Using HSE06@PBE in GPAW, we searched among 15 crystals that contain tin for one whose band gap is 2.7 eV, allowing a deviation of 0.2 eV, and calculated the candidates one by one. Before these calculations, the crystal structures had been relaxed with PBEsol. The table below gives the mean atomic mass of each candidate, which was known before the search began.

| candidate | mean atomic mass (u) |
|---|---|
| SrSnO2 (P2_1/m) | 60 |
| Sn2SeS3 (Ima2) | 69 |
| Al4SiSnO10 (Amm2) | 26 |
| LiSnBO4 (I-4) | 29 |
| MgCdSn2O6 (Pmn2_1) | 47 |
| Mg2SnO4 (Pbam) | 33 |
| SiGeSnO6 (P2) | 35 |
| Si2Ge3Sn (C222) | 65 |
| ZnCdGeSnO6 (R3) | 47 |
| KSnP (P6_3mc) | 63 |
| HfGeSn2As4 (Cm) | 99 |
| CaSnO3 (cubic perovskite) | 41 |
| Sn3CO8 (C2) | 41 |
| Mg4ZrSi2SnN8 (P1) | 30 |
| SiSn3O8 (P2) | 43 |

Since earlier work on crystals that contain tin found that a higher mean atomic mass usually accompanies a smaller band gap, the candidates were chosen with this in mind.

For KSnP, the first candidate, the band gap turned out to be 1.5 eV.

That was lower than wanted, so the search continued with ZnCdGeSnO6, which has a lower mean atomic mass at 47 u. Its result was 3.2 eV.

With the value above the target, we moved to SrSnO2, whose mean atomic mass of 60 u is higher, and found 2.6 eV.

With this result the sought crystal had been found, and no further candidates were examined.